We searched 16 crystals that contain zirconium for one with a formation energy of −3.0538 eV/atom, within 0.1000 eV/atom, computing the formation energy of each candidate in turn with PBEsol in Quantum ESPRESSO. The mean nearest-neighbour distance of every candidate is available from earlier calculations and is collected here.

```
candidate,structure,mean nearest-neighbour distance (Å)
ZrHfTi2N4,P4mm,2.1043
Zr2VCN2,Imm2,2.1687
ZrPt3,Cu3Au type,2.8230
Zr2TiVSi4,Pmm2,2.5639
ZrHfS4,Cmmm,2.5043
ZrTiSi2,P2_1/m,2.5284
BaZrNbPbO6,F-43m,2.2011
KLaZr2O6,P4/mmm,2.2153
ZrTaGe2,Pmm2,2.7730
ZrPtSi2,Pmc2_1,2.5465
ZrHfGe2O8,I-4m2,1.8121
ZrNbCN,P4/mmm,2.2388
Sr2ZrHfO6,P4/mbm,2.1716
ZrTi5C2N2,C2,2.0945
ZrHfO4,P4/nbm,2.0734
Li4ZrTi3,I4mm,2.8238
```

In earlier results for crystals that contain zirconium, the formation energy was mostly higher where the mean nearest-neighbour distance was larger. The search uses this as a guide.

1. Starting with Sr2ZrHfO6, we obtain −3.4378 eV/atom.
2. The value is below the target, and the next candidate therefore has a larger mean nearest-neighbour distance. For ZrNbCN, with 2.2388 Å, the result is −1.2488 eV/atom.
3. The result exceeds the target, so the next choice was BaZrNbPbO6, with its smaller mean nearest-neighbour distance of 2.2011 Å. It gives −2.7212 eV/atom.

Taken together, the results so far and the rule guiding the search place the wanted crystal at a mean nearest-neighbour distance between 2.1716 Å and 2.2011 Å, but none of the remaining untried candidates falls in that range. The closest result was that of BaZrNbPbO6, at −2.7212 eV/atom, so the search ends here after three runs without a match.